We have 15 crystals of space group P4/mmm. We want one with a maximum zone-centre phonon frequency without LO shift of 477.19 cm⁻¹, give or take 20.00 cm⁻¹. Each candidate is calculated in turn with MACE-MPA-0 in MACE 0.3.16. For each candidate, the mean atomic mass is already known:

| candidate | mean atomic mass (u) |
|---|---|
| Mg4As2Te | 53.5 |
| Sr3ZrTi2O9 | 39.6 |
| Li6Se2ICl | 36.2 |
| EuHfSO2 | 78.9 |
| MnFe4CoNi2 | 56.8 |
| CsSrI2Cl | 102.0 |
| HfGeO4 | 52.5 |
| SrNb2O6 | 41.0 |
| NiPd | 82.6 |
| MnFe2Ni | 56.3 |
| CaRuSO2 | 41.0 |
| Ba2Ca2CdPd3O8 | 57.2 |
| LaTi2AgO6 | 43.9 |
| ZrZnSeO2 | 53.5 |
| BaGa2SnO6 | 49.1 |

We know something from earlier results. In crystals of space group P4/mmm, the maximum zone-centre phonon frequency without LO shift is mostly lower when the mean atomic mass is higher. The search uses this.

The search begins with NiPd, which gives 223.58 cm⁻¹.

Below the target, so we move to a lower mean atomic mass. Ba2Ca2CdPd3O8 (57.2 u) yields 658.48 cm⁻¹.

The result is too high. EuHfSO2 has a higher mean atomic mass, namely 78.9 u. It comes out at 485.59 cm⁻¹.

The target was 477.19 cm⁻¹. This crystal meets it, so the search stops here.